### Looking among crystals of three elements for one with the wanted band gap

The question here is which of 10 crystals of three elements has a band gap of 4.254 eV, within 0.100 eV. The band gap is calculated with revPBE in ABINIT 10.8.3, one candidate at a time. The structures used here come from an earlier relaxation with PBEsol, not with the method used for these values. The mean atomic mass of each candidate is already known and is listed below.

```
candidate         structure  mean atomic mass (u)
PbTiO3                 P4mm                  60.6
TiTaAl2                Pmmm                  70.7
Ga4Sb3As              P-43m                  89.9
HfPbO3     cubic perovskite                  86.7
Ti2TaRu3             P4/mmm                  96.6
Cs2PdC2               P-3m1                  79.3
Ti2NbRu3             P4/mmm                  82.0
K2SiO3               Cmc2_1                  25.7
ZnGa2O4              spinel                  38.4
V6HgGe                 Pm-3                  72.4
```

In earlier results for crystals of three elements, the ones with a higher mean atomic mass were mostly the ones whose band gap was smaller, and that guided the order of the search.

First came Ga4Sb3As. Its band gap came out at 0.000 eV. That is too low, so the next candidate has a lower mean atomic mass: K2SiO3, with 25.7 u. It gave 4.239 eV. With 4.239 eV, K2SiO3 meets the target of 4.254 eV. In all, this took two runs.